Adjusting biaxial strain in the (010) plane to reach a chosen density for Be3HgSe2S2 (Pmm2)

We want the biaxial strain in the (010) plane that brings the density of Be3HgSe2S2 (Pmm2) to 5.242 g/cm³, give or take 0.010 g/cm³. Calculations with PBEsol, run in GPAW, are used to find it. For reference, the available settings are -2, -1, 0, +1 and +2 %, and no others.

First run at 0 %: 5.172 g/cm³. Because stretching a crystal usually lowers its density, and the current value is too low, −2 % is the setting to try next. It gives 5.305 g/cm³. The last two runs, joined by a straight line, point to roughly −1.1 %. Running at −1 %, the nearest available, gives 5.239 g/cm³. That is near enough to 5.242 g/cm³. Search finished after three runs.

Summary of the runs, in chronological order:

<table>
<tr><th>strain (%)</th><th>density (g/cm³)</th></tr>
<tr><td>0</td><td>5.172</td></tr>
<tr><td>−2</td><td>5.305</td></tr>
<tr><td>−1</td><td>5.239</td></tr>
</table>